Tuning the volume per atom of GeO2 (Pccn) by biaxial strain in the (001) plane

The question is at what biaxial strain in the (001) plane the volume per atom of GeO2 (Pccn) reaches 17.37 Å³, to within 0.02 Å³. It is answered by calculations with rigid-ion Morse in LAMMPS. Only 0, +1.5, +3 and +4.5 % are on offer as run settings.

A first calculation at 0 % comes out at 16.95 Å³. +3 % was chosen next because stretching a crystal usually gives it more volume and the last value was too low. It comes out at 17.16 Å³. The value moved towards the target without reaching it, so we go further, to +4.5 %, and get 17.37 Å³. That is within the tolerance of the target, so the search stops here after three runs.